Calculations with MACE-MPA-0 in MACE are used to identify the pressure that brings the volume per atom of TiTaAl3Co3 (Pmm2) to 13.2 Å³, within 0.1 Å³. Only the settings 0, 1.5, 3 and 4.5 GPa are accessible to calculation.

An initial calculation at 0 GPa yields 13.6 Å³. It is known that pressure lowers the volume per atom. As the value at this stage is too high, the search proceeds to 1.5 GPa, which gives 13.5 Å³. The last step went in the right direction but not far enough. The next run is therefore made at 4.5 GPa, further along, and gives 13.2 Å³. With this result the target of 13.2 Å³ is met within the tolerance, and the search is complete.

The table that follows lists each run in the order in which it was made.

| pressure (GPa) | volume per atom (Å³) |
|---|---|
| 0 | 13.6 |
| 1.5 | 13.5 |
| 4.5 | 13.2 |